Search across 9 crystals of space group R3m. Target minimum direct gap: 1.959 eV ± 0.100 eV. Each candidate is run with mBJ in VASP. Structures were relaxed beforehand with r2SCAN. Candidates with their known mean atomic mass:

```
candidate    mean atomic mass (u)
Mg2ZnCd2Te5                  97.7
Zn2BeS3                      39.3
AlInO3                       38.0
LuGe3H3O6                    37.8
InCdAsS                      83.6
InCdSbS                      95.3
InCdPS                       72.6
Mg2Zn2CdO5                   37.2
KNbO3                        36.0
```

Guide for the selection: in earlier results for crystals of space group R3m, mean atomic masses and minimum direct gaps mostly move in opposite directions.

Starting with KNbO3, the minimum direct gap comes out as 4.001 eV. The result is above target, so InCdPS, with a higher mean atomic mass of 72.6 u, is next. It gives 1.872 eV. This crystal is the one the search was looking for.